# How the biaxial strain in the (0001) plane is chosen to give AlGaIn5N7 (R3m) a wanted in-plane stress

The task is to find the biaxial strain in the (0001) plane at which AlGaIn5N7 (R3m) has an in-plane stress of 3.27 GPa, within 0.60 GPa. For this, calculations are made with MACE-MPA-0 in MACE. Runs are restricted to a fixed set of settings, namely -2.4, -1.2, +1.2 and +2.4 %.

A value of -3.00 GPa is found in the first run, which is made at -1.2 %. A value that is too low has been obtained. As more stretching needs more tensile stress, the next run is made at +1.2 %. This run yields 2.85 GPa. The required accuracy has been reached, and the search is finished with two runs.